### The biaxial strain in the (0001) plane required for a target volume per atom in Zr4N3 (R3m)

We sought the biaxial strain in the (0001) plane at which the volume per atom of Zr4N3 (R3m) reaches 13.698 Å³ within 0.030 Å³, using r2SCAN calculations in VASP. Calculations are available only at the following settings: -1.6, -0.8, 0, +0.8 and +1.6 %.

The first run, at +0.8 %, gives 14.015 Å³. Because stretching a crystal usually gives it more volume, a value that is too high indicates on which side the target lies. The next run was therefore made at 0 % and yielded 13.863 Å³.

The straight line through the last two points meets the target at roughly -0.87 %. We therefore ran -0.8 %, the nearest available setting, and obtained 13.712 Å³. This agrees with the target of 13.698 Å³ within the tolerance, and the search ends after three runs.